**Selecting from crystals of space group R3m that contain bismuth by formation energy**

Which of 10 crystals of space group R3m that contain bismuth has a formation energy of -0.97 eV/atom, within 0.04 eV/atom? We calculate the formation energy for one candidate at a time, with SevenNet-0 in SevenNet 0.13.0. Earlier calculations give the volume per atom of each candidate. The table lists them.

| candidate | volume per atom (Å³) |
|---|---|
| CuBiSe2 | 28.0 |
| BiSb | 34.1 |
| AlInBiP | 30.1 |
| Y2PdPtBi2 | 25.6 |
| KLiBi2O6 | 15.7 |
| MgRuBiP | 22.5 |
| Sc2PdPtBi2 | 23.2 |
| La2PdPtBi2 | 28.3 |
| NaBiTeSe | 30.6 |
| ScBiO3 | 15.1 |

Among crystals of space group R3m that contain bismuth, a larger volume per atom mostly goes with a higher formation energy, as earlier results show. This guides our next pick. Candidate one is ScBiO3. The calculation gives -2.39 eV/atom. We need a higher value, so we move to a larger volume per atom. CuBiSe2 has 28.0 Å³ and gives -0.18 eV/atom. A straight line through the last two results puts the target at a volume per atom of about 23.4 Å³. Sc2PdPtBi2 comes nearest among those left, with 23.2 Å³. It gives -0.90 eV/atom. The last two results give a linear estimate: a volume per atom of about 22.7 Å³. We take MgRuBiP, at 22.5 Å³, as the nearest remaining candidate. It gives -0.15 eV/atom. The rule of thumb fails for MgRuBiP. Its value moves the wrong way. The volume per atom explains only part of the trend. The search continues. We need a lower value, so we move to a smaller volume per atom. KLiBi2O6 has 15.7 Å³ and gives -0.97 eV/atom. So this crystal is the one we want. The search ends.